**Ge7Sn (Cm): finding the biaxial strain in the (001) plane that gives a chosen mean nearest-neighbour distance**

We seek the biaxial strain in the (001) plane at which the mean nearest-neighbour distance of Ge7Sn (Cm) comes to 2.5158 Å, within 0.0004 Å. Each run is a calculation with CHGNet 0.3.0 in the chgnet package. Only the settings -1, 0, +1 and +2 % can be computed.

At 0 %, the calculation yields 2.5185 Å.
At this stage the value is too high. Because stretching a crystal usually moves its atoms apart, the search moves to -1 %. The result is 2.5156 Å.
With this result the target is met within the tolerance. In total the search took two runs.